This search looks for the strain along [001] under uniaxial stress that gives TaReW2Se8 (Pmm2) a transverse strain of 0.27 %, within 0.03 %. All runs use PBE+D3(BJ) in VASP. Calculations can be done for -1.6, -0.8, +0.8 and +1.6 % and for no other settings.

Starting point: -0.8 %. Result: 0.13 %.

The value so far is too low. It is known that a crystal that is stretched in one direction usually shrinks across it. So the next setting is -1.6 %. It gives 0.26 %.

The value is within the tolerance. The target was 0.27 %. Runs made: two runs.